Control of maximum zone-centre phonon frequency without LO shift in CaTiO3 (I4/mcm) by strain along [110] under uniaxial stress

Calculations with rigid-ion Morse in LAMMPS 22 Jul 2025 are used to find the strain along [110] under uniaxial stress that brings the maximum zone-centre phonon frequency without LO shift of CaTiO3 (I4/mcm) to 906.51 cm⁻¹ within 0.60 cm⁻¹. Calculations are available only at the following settings: -1.5, -0.75, 0, +0.75 and +1.5 %.

The first run, at 0 %, gives 898.89 cm⁻¹. The value is too low, and one run alone does not indicate the direction of change. A second run at +0.75 % gives 896.40 cm⁻¹. The linear estimate based on the last two runs is approximately -2.30 %. The closest setting that can be used is -1.5 %, and it yields 906.33 cm⁻¹. This is within the tolerance of the target, and the search ends.